The target was a mean nearest-neighbour distance of 2.0587 Å for NaAuF4 (I4/mcm), within 0.0005 Å, reached by varying the biaxial strain in the (110) plane. The calculations used PBE in Quantum ESPRESSO. Runs were possible only at -1, 0, +1 and +2 %.

At 0 %, the first run gave 2.0560 Å.

The value so far was too low. Since stretching a crystal usually moves its atoms apart, the next run used +1 %, which gave 2.0585 Å.

This was within the tolerance, and the search for 2.0587 Å ended after two runs.